Selecting among films with (11-20) faces that contain chlorine by electron affinity

To find a crystal with an electron affinity of 1.55 eV within 0.06 eV among 10 films with (11-20) faces that contain chlorine, candidates are calculated one after another with PBE in VASP 6.6.1. For each candidate, the band gap is known from earlier calculations and appears in the following table.

```
candidate,crystal structure,film,band gap (eV)
Na2BrCl(11-20),R-3m,10.4 Å,3.815
CsMgICl2(11-20),–,"7 Å, I at the surface",3.444
CsK3Cl4(11-20),R-3m,6.9 Å,3.994
Ca2ClF3(11-20),R3m,7.8 Å,5.123
Li4BrCl3(11-20),R-3m,7.4 Å,4.752
RbLaCl4(11-20),R-3m,5.1 Å,4.403
CsRbICl(11-20),R3m,10.2 Å,3.518
Sr3Hg2PbCl12(11-20),–,"8 Å, Hg at the surface",2.313
CsNaCl2(11-20),R-3m,8.9 Å,4.435
Na3Ag2Cl5(11-20),R-3m,8.1 Å,2.662
```

Earlier results for films with (11-20) faces that contain chlorine show that those with a larger band gap mostly have a smaller electron affinity, and this guides the choice of candidates. Calculation starts with Sr3Hg2PbCl12(11-20), whose electron affinity comes out at 4.10 eV. The next candidate, Ca2ClF3(11-20), has a larger band gap of 5.123 eV, chosen because the last result was too high. Its result is 1.52 eV. This crystal meets the target of 1.55 eV, so the search ends after two runs.